**Finding a target mean nearest-neighbour distance for Ti2O3 (Pnma) by varying the thickness of a film with (100) faces**

Here we search for the thickness of a film with (100) faces that gives Ti2O3 (Pnma) a mean nearest-neighbour distance of 1.956 Å, with a tolerance of 0.002 Å, by running PBE calculations in VASP. Runs are available at 3.9, 7.9, 11.8 and 15.8 Å and at no other settings.

To begin, we try 11.8 Å. The result is 2.002 Å. The value is above the target, but a single run does not show the direction. A second run at 15.8 Å gives 2.013 Å.

That was the wrong direction. Turning around, we try 7.9 Å and get 1.962 Å. That was a step the right way but too small. Going on to 3.9 Å gives 1.957 Å. We are now close enough to the target of 1.956 Å, and the search is complete after four runs.